Here the target is a lattice parameter c of 10.57 Å for ZrHf2O6 (Immm), within 0.01 Å, and the quantity we vary is the pressure. Calculations are done with PBEsol in VASP 6.6.1. Keep in mind that calculations are available only at 0, 3, 6 and 9 GPa, so the answer has to be one of these settings.

A first run at 0 GPa gives 10.68 Å. So far the result is too high. Recall that pressure usually shortens the lattice parameters. Following that, we try 6 GPa next and obtain 10.61 Å. A linear estimate from the last two points puts the target near 9.4 GPa. We take the closest setting, 9 GPa, and obtain 10.57 Å. This is within the tolerance, so the search stops here.